Using HSE06@PBE in GPAW 26.7.0, we calculate the band gap of 12 crystals of four elements one at a time until we find one that reaches 0.83 eV within 0.20 eV. The starting point for these calculations was a set of structures already relaxed with r2SCAN. We already know the mean atomic mass of all the candidates, and it is given in the following table.

```json
[
  {"candidate": "AlIn3AsP3", "structure": "Cm", "mean atomic mass (u)": 67.4},
  {"candidate": "CaMg5W2O12", "structure": "P-1", "mean atomic mass (u)": 36.1},
  {"candidate": "K2NbBiO6", "structure": "Fm-3m", "mean atomic mass (u)": 47.6},
  {"candidate": "AlGa2Sb2As", "structure": "Imm2", "mean atomic mass (u)": 80.8},
  {"candidate": "Al4Ga2As3P3", "structure": "Pm", "mean atomic mass (u)": 47.1},
  {"candidate": "La4ZrSi2O12", "structure": "R-3", "mean atomic mass (u)": 47.1},
  {"candidate": "AlInPO5", "structure": "P1", "mean atomic mass (u)": 31.6},
  {"candidate": "LaZrNO2", "structure": "I2_12_12_1", "mean atomic mass (u)": 55.2},
  {"candidate": "ZrSiN2O", "structure": "Cc", "mean atomic mass (u)": 32.7},
  {"candidate": "HfAl2SnO6", "structure": "P4/mmm", "mean atomic mass (u)": 44.7},
  {"candidate": "HfSi2GeO8", "structure": "P2", "mean atomic mass (u)": 36.3},
  {"candidate": "SiGe4SnN8", "structure": "Pm", "mean atomic mass (u)": 39.2}
]
```

For crystals of four elements, earlier results suggest that the mean atomic mass and the band gap tend to move in opposite directions: a higher mean atomic mass mostly comes with a smaller band gap. This helps us choose among the candidates.

Our first choice is HfSi2GeO8, for which we obtain 5.60 eV. Since the result is too high, AlGa2Sb2As comes next. Its mean atomic mass of 80.8 u is higher. The calculation gives 0.80 eV. That falls within the tolerance, so the search ends here with this crystal after two runs.